Which of the crystals of four elements has the wanted formation energy

Among 12 crystals of four elements, one with a formation energy of -1.8117 eV/atom is sought, within 0.1000 eV/atom. The formation energy comes from MACE-MPA-0+D3(BJ) runs in MACE 0.3.16, one candidate after the other.

The mean atomic mass of each candidate is already known:

| candidate | structure | mean atomic mass (u) |
|---|---|---|
| ZnBeHgTe3 | Cm | 110 |
| MgZnSnO4 | Pmc2_1 | 39 |
| Al2AsPO8 | I-4 | 24 |
| K2LaYTe4 | C2/m | 102 |
| HfTiAl4O10 | Amm2 | 31 |
| Sc2AlInN4 | P2/m | 36 |
| MgZnCdO3 | Cmc2_1 | 42 |
| NaLiNb2Br12 | Pc | 73 |
| BaCaTi2O6 | Pmm2 | 37 |
| SiGeSn2O8 | P3 | 39 |
| CdCu2GeTe4 | I-4 | 103 |
| MgBeHg2S4 | P3m1 | 70 |

Among crystals of four elements, a higher mean atomic mass has mostly gone with a higher formation energy in earlier results. The choice follows this trend.

For CdCu2GeTe4, the first candidate, the formation energy comes out as -0.0871 eV/atom. The last result is too high. A lower mean atomic mass points to MgZnSnO4 (39 u), which gives -2.0781 eV/atom. The last two results, joined by a straight line, reach the target at a mean atomic mass of about 48 u. Of those left, MgZnCdO3 (42 u) is closest. It gives -1.8511 eV/atom. This meets the target: MgZnCdO3, with -1.8511 eV/atom. Total: three runs.